**Screening crystals that contain cadmium by elastic constant C11**

The question here is which of 12 crystals that contain cadmium has an elastic constant C11 of 54.6 GPa, within 3.0 GPa. We calculate the elastic constant C11 for one candidate at a time, using PBE in VASP 6.6.1.

The candidates and their volume per atom, as known from earlier calculations, are these:

```
candidate           volume per atom (Å³)
BaCd2Sb2 (P-3m1)                  33.521
TaCd3 (Cu3Au type)                19.864
CdPb2Se3 (P-3m1)                  27.790
ZnCd2Te3 (I-4m2)                  33.922
ZnIn4CdO8 (F-43m)                 13.908
MgZnCd2S4 (I-4)                   23.701
Cd2HgSe2S (I-4m2)                 28.851
MgCd2Te3 (I-4m2)                  35.647
BeCd2TeSe2 (P3m1)                 27.363
MgCd3Te2S2 (P3m1)                 30.120
BaCd2AsP (P4mm)                   30.687
Ga2CdTe4 (I-4)                    33.663
```

In crystals that contain cadmium, as earlier results show, the elastic constant C11 mostly decreases as the volume per atom becomes larger. This served as our guide in the search.

The first candidate is Cd2HgSe2S, and its elastic constant C11 comes out as 72.0 GPa. To bring the value down, we take BaCd2AsP, which has a larger volume per atom (30.687 Å³). This gives 78.7 GPa. Against expectation, BaCd2AsP took us further from the target. The volume per atom is clearly not the only factor, so we keep searching. To bring the value down, we take ZnCd2Te3, which has a larger volume per atom (33.922 Å³). This gives 62.2 GPa. The next candidate is chosen with a straight line through the last two results, which meets the target at a volume per atom of about 35.412 Å³. This is closest to MgCd2Te3 (35.647 Å³), which gives 56.5 GPa. Since this crystal meets the target, we stop here.